For AlIn3N4 (Pc), the biaxial strain in the (001) plane is varied until the mean nearest-neighbour distance reaches 2.036 Å within 0.001 Å, with each run calculated by r2SCAN in VASP. The choice is limited to -1, 0, +1 and +2 %, because runs were possible only at these settings.

A first run at 0 % results in 2.018 Å. Up to this point the value was too low. It is known that stretching a crystal usually moves its atoms apart, so the search moved to +1 % and obtained 2.027 Å. A linear estimate from the last two runs puts the target at about +2.0 %, so the next run is at +2 %, the nearest setting available. It gives 2.036 Å. This meets the target within the tolerance, which ended the search.